For Pd2TeSeS2 (P2_1), runs with PBEsol in VASP 6.6.1 search for the share of Pd replaced by Pt that brings the formation energy to -0.2881 eV/atom, within 0.0004 eV/atom. Sampling is restricted to 0, 25, 50, 75 and 100 %, with nothing in between.

At 50 %, the first run gives -0.2871 eV/atom. Since the value is too high and a single run cannot tell the direction, 0 % is tried next, giving -0.2814 eV/atom. Since the last step moved away from the target, the next run is at 75 % on the other side, giving -0.2882 eV/atom. The target of -0.2881 eV/atom is met within the tolerance, and the search is complete after three runs. By interpolation, the setting for exactly -0.2881 eV/atom is roughly 72.7 %.